The task is to find, among 14 crystals that contain iron, a crystal with a longitudinal speed of sound of 6.0 km/s within 0.1 km/s. We calculate one candidate after another with PBEsol, using VASP. The following table shows the volume per atom of the candidates, which earlier calculations provide.

```
candidate,volume per atom (Å³)
Ti4FeRe3 (Im-3m),14.194
FeNi5 (Pmmm),10.513
FeNi6Pt (Fm-3m),11.191
TiGaFeCo (F-43m),11.758
VFeP (half-Heusler),12.288
GaFe3C (Pm-3m),10.289
FeNi3 (Cu3Au type),10.596
FeNiSb (half-Heusler),15.947
VFeBi (half-Heusler),16.746
Mn2FeCo (Heusler),10.845
VInFe2 (Heusler),12.748
FeNi (P4/mmm),10.753
NbFeP (half-Heusler),13.863
TaFeSb (half-Heusler),17.015
```

The choice follows a trend from earlier results. In crystals that contain iron, the longitudinal speed of sound is mostly lower when the volume per atom is larger.

1. The first candidate is Ti4FeRe3, and its longitudinal speed of sound is 5.6 km/s.
2. Since the last value is too low, the next candidate is VInFe2, with a smaller volume per atom of 12.748 Å³. We obtain 6.1 km/s.

That is close enough to 6.0 km/s, and the search ends with this crystal.